### Search among crystals that contain tantalum for a given formation energy

Among 14 crystals that contain tantalum, one with a formation energy of −2.67 eV/atom, within 0.10 eV/atom, is sought. The formation energy is obtained with PBEsol in VASP, one candidate per run.

The table lists the mean nearest-neighbour distance of each candidate, taken from earlier calculations.

| candidate | structure | mean nearest-neighbour distance (Å) |
|---|---|---|
| TaAlNi2 | Heusler | 2.5633 |
| Ba2ScTaO6 | Amm2 | 2.1493 |
| LiTaO3 | C2/m | 1.9868 |
| Ta3In | P4/mmm | 2.8510 |
| Zr2TaC2N | P3m1 | 2.2497 |
| Hf2TaVO8 | Cmm2 | 1.9994 |
| ScTaSn2 | Pmn2_1 | 2.8051 |
| TaW2Mo | F-43m | 2.7496 |
| TaSbO4 | Cmmm | 2.0300 |
| TiTa2SiC2 | I4mm | 2.2211 |
| HfTi2TaN4 | Pmm2 | 2.1480 |
| TaPO5 | C2/c | 1.6486 |
| Ta3SnTe6 | P6_3/mcm | 2.8065 |
| TiTaSi4 | C2/m | 2.4920 |

Among crystals that contain tantalum, a larger mean nearest-neighbour distance has mostly gone with a higher formation energy in earlier results. The choice of candidates follows this trend. The search starts with TaAlNi2, which gives −0.48 eV/atom. To bring the value down, LiTaO3 is calculated next, with a smaller mean nearest-neighbour distance of 1.9868 Å. It yields −2.73 eV/atom. This is within the tolerance. The search ends after two runs with this crystal.